Searching crystals of three elements for a given density

Among 12 crystals of three elements, which one has a density of 4.886 g/cm³ to within 0.300 g/cm³? I find out by calculating candidates one by one with PBEsol, in VASP. For every candidate I already have the mean atomic mass, as the following table shows.

| candidate | structure | mean atomic mass (u) |
|---|---|---|
| Nb2Ni5Pd5 | Pmmm | 84.3 |
| Co3Ni3Pd | R3 | 65.6 |
| CaPbSe2 | P4/mmm | 101.3 |
| CdCo4O5 | Cm | 42.8 |
| Sc4S3O3 | P2/m | 32.4 |
| AlIn2As3 | Cm | 80.2 |
| Na3LiH4 | Pm-3m | 10.0 |
| SrHfSe3 | P4mm | 100.6 |
| Ni2Si3Ge | Pn-3m | 45.7 |
| CuAg6Pt7 | Amm2 | 148.3 |
| TiCoTe4 | P2/m | 102.9 |
| SrAgAs | P6_3/mmc | 90.1 |

The choice is guided by a trend seen earlier for crystals of three elements. Where the mean atomic mass is higher, the density is mostly higher as well. A first calculation, for TiCoTe4, gives a density of 7.138 g/cm³. Since the result lies above the target, I choose a candidate with a lower mean atomic mass. It is AlIn2As3 (80.2 u), and the result is 5.062 g/cm³. So this is the crystal the search was meant to find.